We look for the pressure at which the volume per atom of Co2NiRuSi8 (C2/m) reaches 13.268 Å³, within 0.040 Å³, and answer this with PBE calculations in VASP. We restrict the search to 0, 3, 6, 9 and 12 GPa, since the setup allows runs at these settings only.

Our first run uses 0 GPa and returns 13.493 Å³. The result so far is too high. Since pressure lowers the volume per atom, the search moves to 6 GPa, which gives 13.060 Å³. A straight line through the last two runs reaches the target at about 3.1 GPa. The nearest available setting is 3 GPa, and it gives 13.265 Å³. This lies within the tolerance, and the search closes after three runs.